We ask at which biaxial strain in the (100) plane the volume per atom of Ti10SiGe5 (Amm2) reaches 15.80 Å³, within 0.04 Å³, and answer this with PBEsol calculations in VASP. Calculations are available only at the following settings: 0, +1, +2 and +3 %.

At 0 %, the initial run returns 15.56 Å³. The current value is too low, and the physics offers a clear guide here: stretching a crystal usually gives it more volume. Following this, the search turns to +2 %, where the value is 16.08 Å³. Fitting a straight line to the last two results gives an estimate of about +0.9 %. The nearest available choice is +1 %, where the calculation returns 15.82 Å³. This meets the target of 15.80 Å³ within the tolerance, which concludes the search after three runs.